We determine the strain along [100] under uniaxial stress at which ReMoS4 (Pm) has a uniaxial stress of -1.6 GPa. The tolerance is 0.1 GPa. Calculations use r2SCAN+D3(BJ) as implemented in GPAW. Calculations are available only at -1, -0.5, +0.5 and +1 %.

Our first run uses -0.5 % and returns -0.8 GPa.

The result to date is too high. The next step follows from the fact that more stretching needs more tensile stress. Setting -1 % gives -1.6 GPa.

The target, -1.6 GPa, is thus met within the tolerance. In total the search took two runs.